Goal: a band gap of 0.35 eV (within 0.01 eV) for InP (zinc blende), to be reached by adjusting the biaxial strain in the (001) plane. All runs used LDA in FLEUR. Structures used here came from an earlier relaxation with PBEsol. The runs were limited to -0.75, 0, +0.75 and +1.5 %. No other settings were possible.

Run 1 was made at 0 % and gave 0.43 eV. Too high. With only one point the direction was not known, so a second run followed at +0.75 %, giving 0.35 eV. The search ended here, since the result was inside the tolerance. Total: two runs.